### Finding the biaxial strain in the (001) plane that gives AlAg (Pm) a chosen density

At what biaxial strain in the (001) plane does the density of AlAg (Pm) reach 6.761 g/cm³, within 0.009 g/cm³? We answer this with calculations using EAM in LAMMPS. Only the following settings are available for runs: -1.5, 0, +1.5 and +3 %.

A first calculation at 0 % yields 6.709 g/cm³.
Because stretching a crystal usually lowers its density, a result that is too low points toward -1.5 %. Running at -1.5 %, we obtain 6.758 g/cm³.
Since this is within the tolerance, the search is finished after two runs.